# Target minimum direct gap of Si2CO6 (C2) and the corresponding biaxial strain in the (001) plane

Calculations with LDA in VASP 6.6.1 were used to find the biaxial strain in the (001) plane at which Si2CO6 (C2) attains a minimum direct gap of 6.549 eV, within 0.006 eV. Calculations can be performed only at the following settings: -1.5, -1, -0.5 and 0 %.

The first run, at 0 %, gave 6.438 eV.

Since the first run, at the outermost setting, gave too low a value, only one direction was left open. Accordingly, −1 % was examined next, and 6.514 eV was obtained.

According to a straight line through the two latest results, the target lies at about −1.46 %. At −1.5 %, the nearest possible setting, 6.549 eV was obtained.

With this, the target was reached to within the tolerance after three runs in total.